**Identifying a candidate with the required formation energy among crystals that contain lead**

Among 16 crystals that contain lead, one is sought whose formation energy equals -0.90 eV/atom to within 0.10 eV/atom. Calculations with PBE in VASP are made for a single candidate at a time.

For each candidate, the mean atomic mass is available in advance, as follows.

```
candidate,mean atomic mass (u)
GeSn2Pb2 (R3m),144.89
Pb4TeSeS2 (I-4m2),137.44
CsNaPb2F6 (R3),68.43
Cu2GePbSe4 (I-4),90.35
Sr4Zr2SnPbO12 (P4/m),52.54
ZnPb2O3 (Immm),87.96
Tb5NiPb3 (P6_3/mcm),163.88
PrMnPb (Pnma),134.35
Pb4Te2SeS (Fmmm),149.38
Cs2Pb2I3Br3 (Pmm2),130.06
Sn2PbTe2Se (P2_1/m),129.80
Au2PbSbP (Amm2),150.77
MgSnPb3Te2Se3 (Cm),125.67
DyFePb (Pnma),141.85
Ba2Zr2TiPbO9 (P3m1),57.08
Ti2SnPb3O9 (P-3m1),65.34
```

Among crystals that contain lead, a higher mean atomic mass has mostly gone with a higher formation energy in earlier results. This trend is used to choose which candidate to try.

1. Starting with Cu2GePbSe4 gives a formation energy of -0.23 eV/atom.
2. Since the result is above the target, Ti2SnPb3O9 is chosen next for its lower mean atomic mass of 65.34 u. Its result is -1.99 eV/atom.
3. Drawing a straight line through the two latest results gives a mean atomic mass of about 80.83 u. ZnPb2O3, with 87.96 u, is the nearest of those remaining and gives -0.97 eV/atom.

This is the crystal that was sought, and the search ends here.